Sought is the one among 10 films that contain tellurium whose electron affinity equals 4.491 eV within 0.040 eV. Each candidate is calculated in turn with r2SCAN using VASP.

For each candidate, earlier calculations provide the band gap:

```
candidate	crystal structure	film	band gap (eV)
Sc2Ge2Te4Se(010)	Cm	8.6 Å	1.13
MgCd2Te2Se(11-20)	P3m1	8.9 Å	2.20
HgTe(110)	zinc blende	13.8 Å	0.59
Ag2HgSiTe4(100)	I-42m	6.3 Å	1.21
Zn2CdHg2Te5(010)	Imm2	4.5 Å	1.78
PbTe(001)	rock salt	19.3 Å	1.32
ZnCd2Te3(100)	Imm2	6.7 Å	1.98
RhAsTe(001)	P2_13	15.4 Å	0.22
ZnAlSbTe(11-20)	R3m	8.7 Å	1.57
Tl2CdGeTe4(100)	I-42m	12.5 Å	1.08
```

Earlier results for films that contain tellurium show that those with a larger band gap mostly have a smaller electron affinity. This guides the choice of candidates. The search begins with MgCd2Te2Se(11-20), which gives 3.587 eV. With the value below the target, Tl2CdGeTe4(100) is tried next for its smaller band gap of 1.08 eV. The result is 4.454 eV. That is close enough to 4.491 eV, so the search stops after two runs.